Among 11 crystals of two elements, a crystal with a minimum direct gap of 2.08 eV (tolerance 0.20 eV) is sought. Each candidate is calculated separately with PBEsol+D3(BJ) in GPAW 26.7.0. The crystal structures were relaxed beforehand with PBEsol. Known values of mean atomic mass for all candidates:

```
candidate          mean atomic mass (u)
SnO2 (P1)                         50.24
SiO2 (Imma)                       20.03
GaN (wurtzite)                    41.87
BN (zinc blende)                  12.41
CdS (zinc blende)                 72.23
SiO2 (fluorite)                   20.03
Si3N4 (P6_3/m)                    20.04
MgO (wurtzite)                    20.15
GaP (zinc blende)                 50.35
BeO (P4_2/mnm)                    12.51
Al2O3 (C2/c)                      20.39
```

For crystals of two elements, earlier results indicate that mean atomic mass and minimum direct gap mostly move in opposite directions: a higher mean atomic mass goes with a smaller minimum direct gap. This relation is used to select candidates.

Starting with MgO, the calculation yields a minimum direct gap of 3.26 eV.

The value is too high. Al2O3, with its higher mean atomic mass of 20.39 u, is calculated next and yields 4.61 eV.

Al2O3 moves the result in the wrong direction. The rule based on mean atomic mass does not hold in this case, and the search is continued. Since the value exceeds the target, the search moves to a higher mean atomic mass. GaN, at 41.87 u, gives 2.01 eV.

The search is complete: the crystal sought has been identified after three runs.